**MnSb (NiAs type): control of the lattice parameter a by variation of the share of Sb replaced by As**

The share of Sb replaced by As at which the lattice parameter a of MnSb (NiAs type) reaches 3.72 Å, within 0.02 Å, is determined from calculations with PET-OMat-S in UPET. The settings accessible to the calculations are restricted to 0, 25, 50, 75 and 100 %.

A first run at 0 % gives 4.12 Å. Since the value at the extreme setting used first was too high, the search was continued on the only remaining side, with 25 %. A value of 4.01 Å was obtained. The straight line through the two latest values crosses the target at roughly 91 %. Accordingly, 100 % is chosen as the nearest available setting, and 3.72 Å is obtained. The target value, 3.72 Å, is thus reached within the tolerance, and the search was stopped.